### Matching a target electron affinity within single layers

I want to find which of 11 single layers has an electron affinity of 4.71 eV, within 0.05 eV. I calculate the electron affinity one candidate at a time with PBE in GPAW 26.7.0.

I list the band gap of each candidate here, as known from earlier calculations.

| candidate | band gap (eV) |
|---|---|
| BiSb5Se9 | 0.503 |
| ZnSnI4 | 1.570 |
| Hf4SeS7 | 1.118 |
| ZrTiSe2S2 | 0.000 |
| Bi4Te2Se3S | 0.771 |
| Mg2ZnCl6 | 4.749 |
| CdSn2PbCl8 | 2.763 |
| Bi3Sb3Se5S4 | 0.625 |
| Bi5SbSe9 | 0.750 |
| HgI2 | 1.517 |
| CdSnCl4 | 3.045 |

I rely on a trend seen in earlier results for single layers: those with a larger band gap mostly have a smaller electron affinity. My first calculation is for Bi5SbSe9. The result is 5.06 eV. That is too high, so I take a crystal with a larger band gap: ZnSnI4, with 1.570 eV. It gives 4.04 eV. Going by a straight line through the last two results, the target lies near a band gap of 1.031 eV. The closest remaining candidate is Hf4SeS7, at 1.118 eV, which gives 5.14 eV. Drawing a straight line through the two most recent results, the target corresponds to a band gap of roughly 1.295 eV. Of the candidates left, HgI2 (1.517 eV) is nearest, and its result is 4.72 eV. That matches the target of 4.71 eV, so the search ends here after four runs.